**Matching a wanted substitution energy among iodine-doped crystals**

The question is which of 11 iodine-doped crystals reaches a substitution energy of 2.0 eV, within 0.1 eV. We answer it by calculating one candidate after the other with PET-OMat-S in UPET 0.3.1.

Below is the distance to the site's neighbours of each candidate, taken from earlier calculations.

| candidate | crystal structure | defect | mean distance to neighbours (Å) |
|---|---|---|---|
| CuBSe2 | I-42d | I-doped, cell of 32 atoms | 2.465 |
| GeSeS | – | I-doped, sheet, cell of 36 atoms | 3.046 |
| Nb4VSe8 | P6_3/mmc | I-doped, cell of 26 atoms | 2.773 |
| NaSc2AgTe4 | P4/mmm | I-doped, cell of 32 atoms | 3.151 |
| Cd4TeSe3 | P3m1 | I-doped, +2.4% biaxial strain in the (0001) plane, cell of 32 atoms | 3.093 |
| LiPSe2 | Cc | I-doped, +2.4% biaxial strain in the (100) plane, cell of 32 atoms | 2.937 |
| Sn2SeS3 | Imm2 | I-doped, cell of 24 atoms | 3.080 |
| BiSb3Te6 | – | I-doped, sheet, cell of 20 atoms | 3.240 |
| InS | – | I-doped, sheet, cell of 36 atoms | 3.004 |
| Hg3Te2Se | I-4m2 | I-doped, cell of 30 atoms | 3.230 |
| Cd6Te2SeS3 | P3m1 | I-doped, cell of 36 atoms | 3.073 |

Among iodine-doped crystals, a larger distance to the site's neighbours has mostly gone together with a lower substitution energy in earlier results, and this guides our choice. The first candidate is I-doped LiPSe2, and its substitution energy comes out as 0.6 eV. This is too low, so we turn to a crystal with a smaller distance to the site's neighbours: I-doped CuBSe2, whose distance to the site's neighbours is 2.465 Å. It gives 2.0 eV. This crystal meets the requirement, which completes the search.